The strain along [1-100] under uniaxial stress at which the mean nearest-neighbour distance of TiMoCN (P3m1) reaches 2.1385 Å, within 0.0004 Å, is determined from calculations with AM05 in SIESTA 5.4.2. The set of settings for which runs are possible is limited to -1, -0.5, 0, +0.5 and +1 %.

The search is started at 0 %, which yields 2.1421 Å. The last value was found to be too high. This points to the side of -1 %, because stretching a crystal usually moves its atoms apart, and a value of 2.1345 Å was obtained with that setting. The straight line through the two latest values crosses the target at roughly -0.47 %. Accordingly, -0.5 % is chosen as the nearest available setting, and 2.1385 Å is obtained. Since the deviation from 2.1385 Å is within the tolerance, this setting was accepted and the search was terminated after three runs.